The goal is to find, among 13 crystals of four elements, one with an effective electron mass of 0.267 mₑ ± 0.030 mₑ. Each candidate is calculated with PBE in CP2K.

Earlier calculations give the following values of minimum direct gap for the candidates.

```json
[
  {"candidate": "YSc2GaN4", "structure": "P2/m", "minimum direct gap (eV)": 0.55},
  {"candidate": "BaHgPbSe3", "structure": "P-6", "minimum direct gap (eV)": 1.00},
  {"candidate": "Mg2TiSnO6", "structure": "R3", "minimum direct gap (eV)": 3.01},
  {"candidate": "BaCaZr2O6", "structure": "Fm-3m", "minimum direct gap (eV)": 3.15},
  {"candidate": "Sr2ZrHfO6", "structure": "C2/m", "minimum direct gap (eV)": 3.82},
  {"candidate": "Si2GePbO8", "structure": "P3", "minimum direct gap (eV)": 1.76},
  {"candidate": "Zn3Cd2Se2S3", "structure": "R3m", "minimum direct gap (eV)": 0.70},
  {"candidate": "KNaBi2O6", "structure": "R3", "minimum direct gap (eV)": 1.31},
  {"candidate": "Si3GeSn2N8", "structure": "Pm", "minimum direct gap (eV)": 2.03},
  {"candidate": "AlIn2As2P", "structure": "I-4m2", "minimum direct gap (eV)": 0.39},
  {"candidate": "YScAlN3", "structure": "P3m1", "minimum direct gap (eV)": 1.52},
  {"candidate": "ZnHgSiSe4", "structure": "I-4", "minimum direct gap (eV)": 1.37},
  {"candidate": "Ca2TiPbO6", "structure": "P4/mmm", "minimum direct gap (eV)": 1.14}
]
```

Previous results for crystals of four elements show minimum direct gap and effective electron mass rising together in most cases, with a larger minimum direct gap usually paired with a larger effective electron mass. This guides the selection.

The search begins with ZnHgSiSe4, whose effective electron mass is 0.152 mₑ. The value falls short. Si2GePbO8, with a larger minimum direct gap of 1.76 eV, is tried next and gives 0.857 mₑ. From a linear estimate, the target lies at a minimum direct gap of about 1.43 eV. Among the candidates left, YScAlN3 is closest with 1.52 eV, giving 0.283 mₑ. This is within tolerance: YScAlN3 gives 0.283 mₑ for a target of 0.267 mₑ, after three runs.